The search is for a crystal among 13 crystals that contain niobium whose bulk modulus is 119.6 GPa within 6.0 GPa. Calculations with PET-OMat-S in UPET are done for one candidate at a time. From earlier calculations, mean nearest-neighbour distance is available for every candidate and is given in the table below.

```
candidate    structure  mean nearest-neighbour distance (Å)
Sc2HfNbAg4        Pmm2                               2.9141
TiNbMo2           C2/m                               2.7241
ZrHfNbNiSi4         P1                               2.4807
Nb3Co            Pm-3n                               2.6208
Cs4NbBiBr12       R-3m                               2.9369
Zr2TaNbC2N2         Pc                               2.2318
NbAlB4            Pmmm                               1.9678
ScNbGa2         P4/mmm                               2.8951
Ti2NbMoSi8        Pmm2                               2.5126
ScNbRu2Si2      Pmn2_1                               2.5352
NbMn              R-3m                               2.6007
Ti2Nb4C3         P-3m1                               2.1698
NbCrP8              C2                               2.2491
```

Among crystals that contain niobium, bulk modulus mostly falls as mean nearest-neighbour distance rises according to earlier results. This trend was used to pick the next candidate. For NbMn, taken as the first candidate, 191.3 GPa is obtained. Too high a value is obtained, so the search moves to a larger mean nearest-neighbour distance. Cs4NbBiBr12, at 2.9369 Å, gives 4.5 GPa. The linear estimate based on the last two points gives a mean nearest-neighbour distance of about 2.7297 Å. Among the candidates not yet calculated, TiNbMo2 is closest at 2.7241 Å. It gives 187.6 GPa. Taking the last two results as a straight line, the target corresponds to a mean nearest-neighbour distance of roughly 2.8031 Å. ScNbGa2 (2.8951 Å) is the nearest remaining candidate, and 120.8 GPa is obtained for it. The result lies within tolerance, so this is the crystal being searched for.